The aim is to find the biaxial strain in the (0001) plane at which the density of W2Mo (CdI2 type) reaches 16.423 g/cm³, within 0.030 g/cm³. This is determined from EAM calculations in LAMMPS 22 Jul 2025. No runs can be made at settings other than -1.5, -0.75, 0, +0.75 and +1.5 %.

The initial run is at 0 %. It gives 16.156 g/cm³.

The last result is too low. Given that stretching a crystal usually lowers its density, the search moves to -1.5 %. This setting yields 16.434 g/cm³.

This is within the tolerance, and the search ends here.

Exactly 16.423 g/cm³ would correspond to about -1.441 %, by interpolation between runs.